## Finding a given maximum gap near the Fermi level within point defects in crystals that contain silicon

Among 15 point defects in crystals that contain silicon, one with a maximum gap near the Fermi level of 3.057 eV, within 0.200 eV, is sought. Each candidate gets a separate r2SCAN+rVV10 calculation in the unnamed plane-wave code.

Earlier calculations provide these distances to the site's neighbours for the candidates:

\begin{tabular}{lrrr}
\hline
candidate & crystal structure & defect & mean distance to neighbours (Å) \\
\hline
SiN2 & Pa-3 & Se-doped, cell of 48 atoms & 2.0669 \\
SiO2 & I-42d & Sb-doped, cell of 48 atoms & 1.9827 \\
Mg2SiO4 & spinel & Sb-doped, cell of 56 atoms & 2.3028 \\
Si2Ge & P3m1 & B-doped, cell of 54 atoms & 2.0870 \\
Si & Cmcm & S-doped, cell of 60 atoms & 2.4478 \\
Ca2SiO4 & I4/mmm & H-doped, cell of 35 atoms & 1.8345 \\
In2Si2O7 & C2/m & Bi-doped, cell of 33 atoms & 2.3656 \\
CdAg2SiS4 & Pmn2\_1 & Ge-doped, cell of 32 atoms & 2.2224 \\
CdSiP2 & I-42d & Pt-doped, cell of 40 atoms & 2.3554 \\
ZrSiO4 & I4\_1/amd & H-doped, cell of 36 atoms & 1.4783 \\
Si2N2O & Cmc2\_1 & Co-doped, cell of 40 atoms & 1.8301 \\
SiC & P3m1 & Te-doped, cell of 40 atoms & 2.1285 \\
Cd2Si2As3P & C2 & Se-doped, cell of 32 atoms & 2.5902 \\
CuSiO3 & Pmma & Ag-doped, cell of 40 atoms & 2.0697 \\
Mg2Si & antifluorite & Al-doped, cell of 48 atoms & 2.6314 \\
\hline
\end{tabular}

In earlier results for point defects in crystals that contain silicon, those with a larger distance to the site's neighbours mostly have a smaller maximum gap near the Fermi level. The choice of candidate follows this trend.

The first run, on Pt-doped CdSiP2, yields 0.629 eV.

This is too low, so the next candidate has a smaller distance to the site's neighbours: Co-doped Si2N2O, at 1.8301 Å. It gives 3.139 eV.

That matches the target of 3.057 eV, so this is the crystal sought. The search ends after two runs.